This section searches for the biaxial strain in the (001) plane at which Zr2HfTiO8 (C222) has a volume per atom of 13.544 Å³, within 0.010 Å³. The runs use PET-OMAD-S in UPET. No values are stored for settings other than 0, +1, +2 and +3 %.

The first run, at +3 %, gives 13.639 Å³. It is known that stretching a crystal usually gives it more volume. With the current value too high, the next setting is +1 %, and it gives 13.451 Å³.

Following a straight line through the last two points, the target should be reached near +2.0 %. At +2 %, the closest available setting, the result is 13.546 Å³. With the target of 13.544 Å³ met within the tolerance, the search ends.